We sought the share of Se replaced by S at which the maximum zone-centre vibration frequency of Rb2Se (antifluorite) reaches 158.1 cm⁻¹ to within 3.0 cm⁻¹, using PBE calculations in VASP. Runs are available at 0, 25, 50, 75 and 100 % and at no other settings.

The first calculation, at 50 %, gave 147.9 cm⁻¹.

The value is too low, and one point alone does not indicate the direction of the trend. A second run at 0 % gave 103.0 cm⁻¹.

The step took the value away from the target. A run on the other side, at 75 %, returned 159.5 cm⁻¹.

With this value inside the tolerance, the search was concluded.